This section finds the share of Se replaced by Te at which HfSe2 (single layer) has an in-plane Young's modulus of 19 N/m, within 1 N/m. The runs use CHGNet 0.3.0 in the chgnet package. Runs are available only at 0, 25, 50, 75 and 100 %.

The first run, at 0 %, gives 23 N/m. Too high a result at the end of the range leaves only one direction open. The first run gave such a result. The next run therefore uses 25 %. It yields 22 N/m. A linear estimate from the last two runs puts the target near 100 %. The closest available setting is 100 %, which gives 10 N/m. A straight line through the last two points crosses the target at about 44 %. The run at 50 %, the nearest setting, gives 19 N/m. That is within the tolerance, so no further run is needed.